# Target band gap within crystals that contain sodium

Candidates are calculated one after another until one has a band gap of 2.172 eV, within 0.200 eV. The pool holds 11 crystals that contain sodium. The method is AM05 in Quantum ESPRESSO. Relaxation of the structures was done separately, with r2SCAN.

The mean atomic mass of each candidate is already known. The table lists it.

| candidate | mean atomic mass (u) |
|---|---|
| NaCu4Se3S (P3m1) | 61 |
| NaAgO (I4/mmm) | 49 |
| NaHfTiBiO6 (F-43m) | 55 |
| NaCNO (R3m) | 16 |
| K2NaTaNb2O9 (Pm) | 41 |
| NaCu4Se2S2 (P3m1) | 55 |
| NaAgO (half-Heusler) | 49 |
| NaGaTeSe (P4mm) | 75 |
| Na3ScF6 (Fm-3m) | 23 |
| NaIO3 (R3m) | 40 |
| NaLaTa2O6 (Fm-3m) | 62 |

For crystals that contain sodium, the mean atomic mass and the band gap tend to move in opposite directions. A higher mean atomic mass usually means a smaller band gap. The search uses this pattern.

Candidate one is NaHfTiBiO6. The calculated value is 1.252 eV. This is below the target. The next candidate should have a lower mean atomic mass. The choice is NaAgO (I4/mmm) (49 u), which gives 1.282 eV. The value is too low. The search moves to a lower mean atomic mass. For NaIO3, with 40 u, the result is 2.304 eV. The crystal matches the target within the tolerance. No further candidates are needed.